Task: find the thickness of a film with (110) faces that brings the mean nearest-neighbour distance of Ni2Si (antifluorite) to 2.2864 Å (tolerance 0.0009 Å). Method: MACE-MPA-0, program: MACE 0.3.16. The calculations are restricted to the settings 5.6, 9.4, 13.2 and 16.9 Å.

A first calculation at 5.6 Å returns 2.2733 Å. The first run lies at a limit of the range, and its result is too low. Only one direction is left. The run at 9.4 Å gives 2.2797 Å. Since the last step fell short, 16.9 Å is tried next. The result is 2.2915 Å. The target lies between the results at 9.4 Å and 16.9 Å, so the next run is at 13.2 Å, between the two. It gives 2.2870 Å. This meets the target 2.2864 Å within the tolerance. The search ends, having taken four runs.